**Search among crystals that contain magnesium for a specified effective hole mass**

The aim of this search is to identify, among 10 crystals that contain magnesium, one whose effective hole mass equals 0.720 mₑ to within 0.020 mₑ. Each candidate was calculated individually with GPAW 26.7.0 at the GLLB-SC level. The structures employed here were taken from earlier relaxations performed with PBE. Earlier calculations provide the band gap for every candidate. These values are collected in the following table.

<table>
<tr><th>candidate</th><th>band gap (eV)</th></tr>
<tr><td>MgZnCdS3 (P3m1)</td><td>3.1</td></tr>
<tr><td>MgGeP2 (I-42d)</td><td>2.5</td></tr>
<tr><td>MgCd3S4 (P-43m)</td><td>3.1</td></tr>
<tr><td>BaMgTeSe (R3m)</td><td>3.4</td></tr>
<tr><td>MgZn2CdSe4 (P-42m)</td><td>2.4</td></tr>
<tr><td>Y4MgZnSe8 (F-43m)</td><td>1.8</td></tr>
<tr><td>MgCO3 (R-3c)</td><td>8.5</td></tr>
<tr><td>BaSrMg4Bi4 (P-3m1)</td><td>1.3</td></tr>
<tr><td>MgSn4Se2S3 (Cm)</td><td>0.6</td></tr>
<tr><td>Mg3Se2S (P3m1)</td><td>5.0</td></tr>
</table>

For crystals that contain magnesium, earlier calculations indicate that the effective hole mass is mostly larger where the band gap is larger. This relation informed the order in which candidates were examined.

1. For MgSn4Se2S3, taken first, the result is 0.178 mₑ.
2. The value lies below the target. The next candidate, Y4MgZnSe8, has a larger band gap of 1.8 eV and yields 0.512 mₑ.
3. The last two results, connected by a straight line, point to a band gap of around 2.5 eV. Of those remaining, MgGeP2 lies nearest at 2.5 eV and yields 0.322 mₑ.
4. The result for MgGeP2 moved away from the target, contrary to the rule of thumb, so the band gap is evidently not the only factor. Being below the target, this result points to a larger band gap. BaMgTeSe, with 3.4 eV, was therefore calculated next and gives 0.498 mₑ.
5. A straight line through the last two results puts the target at a band gap of about 4.5 eV. Of the remaining candidates, Mg3Se2S comes closest (5.0 eV), and it gives 0.718 mₑ.

The search thus ends with this crystal, whose value agrees with the target of 0.720 mₑ within the tolerance.